The question is which of 12 crystals that contain magnesium has a band gap of 7.4 eV, within 0.4 eV. The band gap is calculated with G0W0@LDA in ABINIT, one candidate at a time. The crystal structures were relaxed beforehand with r2SCAN, not with the method used for these values. For each candidate the mean atomic mass is already available:

```
candidate         structure  mean atomic mass (u)
Ca2MgS3               P-3m1                  33.4
Mg2Si          antifluorite                  25.6
MgO               rock salt                  20.2
MgS             zinc blende                  28.2
MgO                wurtzite                  20.2
Ca2MgTe3              P-3m1                  81.2
SrMgS2               P4/mmm                  44.0
CsMgF3     cubic perovskite                  42.8
Ca2MgSe3              P-3m1                  56.9
KMgF3      cubic perovskite                  24.1
CaMgS2               P4/mmm                  32.1
Mg3Sb2                P-3m1                  63.3
```

For crystals that contain magnesium, previous results suggest that the mean atomic mass and the band gap tend to move in opposite directions. So a candidate with a higher mean atomic mass is likely to have a smaller band gap.

1. The calculation for MgS, the first candidate, gives 5.0 eV.
2. We are below the target, so I chose MgO (rock salt), which has a lower mean atomic mass (20.2 u). The calculation gives 7.7 eV.

So this crystal is the one, found after two runs.